Finding a crystal with a given band gap among crystals that contain indium

We look for a crystal among 10 crystals that contain indium whose band gap is 1.593 eV, to within 0.040 eV. Candidates are calculated one by one with HSE06@PBE in GPAW 26.7.0. Before these calculations, all structures had been relaxed with PBEsol.

The table below gives the mean atomic mass of every candidate, which is known beforehand.

```json
[
  {"candidate": "Al2GaInAs3P", "structure": "Amm2", "mean atomic mass (u)": 61.78},
  {"candidate": "GaInS3", "structure": "C2/m", "mean atomic mass (u)": 56.14},
  {"candidate": "AlGa4InN6", "structure": "P3m1", "mean atomic mass (u)": 42.06},
  {"candidate": "Li3InH8N4", "structure": "I-4", "mean atomic mass (u)": 12.48},
  {"candidate": "Li3GaIn2O6", "structure": "C2/m", "mean atomic mass (u)": 34.68},
  {"candidate": "Al4GaIn5P10", "structure": "Pm", "mean atomic mass (u)": 53.07},
  {"candidate": "InB2N3", "structure": "P3m1", "mean atomic mass (u)": 29.74},
  {"candidate": "AlGaInAs3", "structure": "Cm", "mean atomic mass (u)": 72.72},
  {"candidate": "LiInSe2", "structure": "R-3m", "mean atomic mass (u)": 69.93},
  {"candidate": "Ga5InAs2P4", "structure": "Cm", "mean atomic mass (u)": 61.43}
]
```

The choice is guided by what earlier results show for crystals that contain indium: where the mean atomic mass is higher, the band gap is mostly smaller.

The first candidate is InB2N3, whose band gap comes out at 1.641 eV. Since the result exceeds the target, the next choice is Li3GaIn2O6, whose mean atomic mass of 34.68 u is higher. It yields 4.216 eV. Li3GaIn2O6 moves the result away from the target, against what its mean atomic mass would suggest. The search continues with this in mind. Since the result exceeds the target, the next choice is AlGaInAs3, whose mean atomic mass of 72.72 u is higher. It yields 1.286 eV. The last two results, joined by a straight line, suggest a mean atomic mass of about 68.73 u. Among those left, LiInSe2 (69.93 u) is closest. The result is 1.529 eV. Since the value falls short of the target, Ga5InAs2P4 was taken next because of its lower mean atomic mass of 61.43 u. The result is 1.591 eV. This is the crystal we were looking for, and the search ends here.